Finding the share of As replaced by P that gives GaAlAs2 (Cm) the right lattice parameter c

At what share of As replaced by P does GaAlAs2 (Cm) arrive at a lattice parameter c of 7.77 Å, give or take 0.02 Å? The search below answers this with PBEsol calculations in VASP. Because runs can only be performed at 0, 33.3, 66.7, 83.3 and 100 %, the question comes down to choosing among these settings.

To begin with, a run at 66.7 % gives 7.82 Å. This result is above the target, and one run alone cannot show which way the setting should move, so the next run is made at 83.3 %, giving 7.77 Å. That falls inside the tolerance, which brings the search to a close.